Search over isotropic strain for BaTiO3 (cubic perovskite). Target band gap: 1.75 eV within 0.01 eV. Each run is a PBE calculation in the unnamed plane-wave code. The choice is limited to 0, +0.6, +1.2, +1.8, +2.4 and +3 %. Runs at other settings are not possible.

Starting point: 0 %. Result: 1.78 eV. An extreme setting was used for the first run. The value it gave was too high. The search can only move one way from there. +1.8 % came next. It gave 1.67 eV. A straight line through the last two runs reaches the target at about +0.49 %. The nearest available setting is +0.6 %. It gives 1.75 eV. The target was 1.75 eV. This result is within the tolerance. No further runs are needed.